### Tuning the strain normal to the plane of Si2Ge2SnC (Imm2) through the biaxial strain in the (010) plane

Question: at which biaxial strain in the (010) plane does the strain normal to the plane of Si2Ge2SnC (Imm2) reach 0.75 %, within 0.10 %? Calculations with PET-OMAD-S in UPET answer it. Runs are possible only at -2.4, -1.2, +1.2 and +2.4 %.

The first run, at +2.4 %, gives −1.13 %. The value so far is too low. Since a crystal that is stretched in a plane usually gets thinner across it, the next run uses +1.2 %, which gives −0.59 %. The last step went the right way but not far enough, so the next run goes further, to −1.2 %: 0.75 %. With this result inside the tolerance, the search is complete.